Objective: one of 9 crystals of space group Cm that contain selenium with a formation energy of −0.4878 eV/atom, to within 0.0100 eV/atom. Method: PBE+D3 in CP2K, one candidate per run. Previously calculated mean nearest-neighbour distances for all candidates are as follows.

```json
[
  {"candidate": "Sb4Te3Se2S", "mean nearest-neighbour distance (Å)": 2.9263},
  {"candidate": "Hg3SeS2", "mean nearest-neighbour distance (Å)": 2.5798},
  {"candidate": "Bi4TeSeS4", "mean nearest-neighbour distance (Å)": 2.8300},
  {"candidate": "Sb6Te4Se3S2", "mean nearest-neighbour distance (Å)": 2.8934},
  {"candidate": "BiSbSe3", "mean nearest-neighbour distance (Å)": 2.7358},
  {"candidate": "LiGaSeS", "mean nearest-neighbour distance (Å)": 2.3066},
  {"candidate": "Bi6Te4Se3S2", "mean nearest-neighbour distance (Å)": 2.9690},
  {"candidate": "Bi3SbTe3SeS2", "mean nearest-neighbour distance (Å)": 2.8610},
  {"candidate": "Zn3CdHg2Se6", "mean nearest-neighbour distance (Å)": 2.5208}
]
```

Candidates are ordered using a trend found earlier for crystals of space group Cm that contain selenium, in which a larger mean nearest-neighbour distance mostly goes with a higher formation energy.

Starting with Sb6Te4Se3S2, the formation energy is −0.1931 eV/atom. This is above the target, so the next candidate has a smaller mean nearest-neighbour distance: Hg3SeS2, with a mean nearest-neighbour distance of 2.5798 Å. It gives −0.2022 eV/atom. Since the result is too high, the next candidate has a smaller mean nearest-neighbour distance. LiGaSeS, with 2.3066 Å, gives −0.9605 eV/atom. The last two points, taken as linear, give a mean nearest-neighbour distance of about 2.4769 Å for the target. The nearest remaining candidate, Zn3CdHg2Se6 with 2.5208 Å, gives −0.4827 eV/atom. This is the crystal that was sought, and the search ends.